Sc2Ge2Te5 (P-3m1): reaching a target minimum direct gap by varying the biaxial strain in the (0001) plane

The question here is at which biaxial strain in the (0001) plane the minimum direct gap of Sc2Ge2Te5 (P-3m1) reaches 0.758 eV, within 0.004 eV. Calculations with r2SCAN+rVV10 in the unnamed plane-wave code answer it. Keep in mind that we can only run the calculations at -3, -2, -1 and 0 %, so the answer has to be one of those settings.

I started at 0 %, which gives 0.774 eV. Starting at an extreme setting has a useful consequence here: the value was too high, so every remaining candidate lies on the same side. The next run used −2 % and returned 0.729 eV. If the value changed linearly, the target would be reached near −0.7 %. So the next run is at −1 %, the nearest setting available, giving 0.757 eV. That is within the tolerance, so the search stops here.